Calculations with G0W0@HSE06 in VASP are used to find the biaxial strain in the (010) plane at which Ge2TeSe (Pmn2_1) has a minimum direct gap of 1.05 eV, within 0.01 eV. Structural relaxation had been carried out separately, with r2SCAN+rVV10, prior to these calculations. No settings other than -1.2, 0, +1.2 and +2.4 % can be used for runs.

A value of 0.95 eV results from the initial run at −1.2 %. The first run was made at one end of the available settings, and its value was too low. Only settings on one side remain, so +1.2 % was run next. It gave 1.13 eV.

The last two runs, joined by a straight line, point to about +0.1 %. The nearest setting that can be used is 0 %, where 1.05 eV is found. This lies within the tolerance of the target, and the search is stopped here.